Which of 15 crystals of space group R3m that contain arsenic has a shear modulus of 21 GPa, within 1 GPa? The shear modulus was calculated for one candidate at a time with PET-MAD-S 1.6 in UPET 0.3.1.

The following table lists the mean nearest-neighbour distance of each candidate, taken from earlier calculations.

| candidate | mean nearest-neighbour distance (Å) |
|---|---|
| Al8Sb3AsP4 | 2.44 |
| Al3B2AsP4 | 2.17 |
| BeSnAs2 | 2.40 |
| Al2InBAs4 | 2.34 |
| AlIn3Sb2As2 | 2.64 |
| Al5SbAs3P | 2.46 |
| Al2Ga2SbAs3 | 2.48 |
| Al5As4P | 2.43 |
| CuGeAsSe | 2.37 |
| Ga4InSb3As2 | 2.58 |
| In5Sb3As2 | 2.71 |
| GaTlAsP | 2.50 |
| Al6GaAs7 | 2.46 |
| ZnSnSbAs | 2.60 |
| Ga2AsP | 2.39 |

In earlier results for crystals of space group R3m that contain arsenic, crystals with a larger mean nearest-neighbour distance have mostly shown a lower shear modulus. This observation is used to choose among the candidates.

1. A first calculation on AlIn3Sb2As2 yields 25 GPa.
2. As the result exceeds the target, the search moves to a larger mean nearest-neighbour distance. The next candidate, In5Sb3As2 (2.71 Å), yields 21 GPa.

This is the crystal that was looked for, and the search concludes after two runs.